For TiTaSi4 (Amm2), we look for the share of Si replaced by Ge that brings the lattice parameter a to 3.554 Å, allowing a tolerance of 0.002 Å. Each run is a PET-MAD-S 1.6 calculation in UPET. We are restricted here to a fixed set of settings, namely 0, 5, 12.5 and 25 %.

We begin at 12.5 %, which gives 3.565 Å.
This is too high, and a single run does not tell us which way to go, so we make a second run at 5 %. It gives 3.555 Å.
Since this falls within the tolerance, the search ends after two runs.